Search among crystals of space group Amm2 for a target mean nearest-neighbour distance

This memo sets out a search among 14 crystals of space group Amm2 for a mean nearest-neighbour distance of 2.59 Å within 0.03 Å, calculating one candidate at a time with MACE-MPA-0 in MACE.

For guidance, the mean atomic mass of each candidate, already known, is tabulated below.

```
candidate      mean atomic mass (u)
Mg2ZnCdO4                        36
CdAu2GeTe4                      136
TiTaAl3Co                        61
Ba3Ti2SnO9                       51
Sc3ZrHf2FeTe2                    99
SrHf2PbO6                        75
Ga2FeAg                          76
YScAlN3                          34
GaTlTeSe                        120
Al3InP4                          40
Ba2LaNbO6                        60
Ti2SnPbO6                        52
Zr2HfVO8                         45
SrCaTi2O6                        32
```

Among crystals of space group Amm2, a higher mean atomic mass has generally gone with a larger mean nearest-neighbour distance in earlier results, and the search is steered accordingly.

1. First candidate: GaTlTeSe, giving a mean nearest-neighbour distance of 2.74 Å.
2. The value exceeds the target. We therefore moved to Sc3ZrHf2FeTe2, whose mean atomic mass is lower at 99 u, and obtained 2.82 Å.
3. The result for Sc3ZrHf2FeTe2 does not follow the trend with mean atomic mass, so the mean atomic mass is clearly not all that counts. Since the value is too high, the search moves to a lower mean atomic mass and takes Ga2FeAg (76 u), which yields 2.60 Å.

That matches the target of 2.59 Å, so this is the crystal being looked for.